At what pressure does WC (WC type) reach a Drude plasma energy of 3.21 eV, within 0.01 eV? Calculations with PBE in Quantum ESPRESSO can answer that, as follows. The set of settings is fixed at 0, 4, 8 and 12 GPa, and runs outside that set are not possible.

The first run, at 0 GPa, gives 3.13 eV.

The first run used a setting at one end of the range, and its value came out too low. That leaves only the settings on one side, so the next run uses 8 GPa. It gives 3.22 eV. That falls within the tolerance around the target, which ends the search.